## Finding the pressure at which ZrO2 (fluorite) reaches a target mean nearest-neighbour distance

The mean nearest-neighbour distance of ZrO2 (fluorite) depends on the pressure. Runs with PET-OMat-S in UPET are used to find where it comes to 2.2108 Å, within 0.0009 Å. Runs can only be done at 0, 1.5, 3 and 6 GPa. Nothing in between is available.

We start at 0 GPa and obtain 2.2160 Å. The value so far is too high. Since pressure usually brings the atoms closer together, the next run moves to 1.5 GPa, which gives 2.2113 Å. That is close enough to the target of 2.2108 Å, so the search stops here after two runs.